Using PET-MAD-S 1.6 in UPET, we search for the strain along [010] under uniaxial stress at which MoB (Cmcm) has a transverse strain of 0.20 %, to within 0.04 %. Calculations are available only at -1.6, -0.8, +0.8 and +1.6 %.

At +1.6 %, the first calculation yields -0.41 %. The value so far is too low. Since a crystal that is stretched in one direction usually shrinks across it, the next run used +0.8 %, which gave -0.21 %. A straight line through the two most recent points meets the target near -0.84 %. The run at -0.8 %, the nearest possible setting, yields 0.19 %. The target of 0.20 % is thus met within the tolerance, and the search stops here.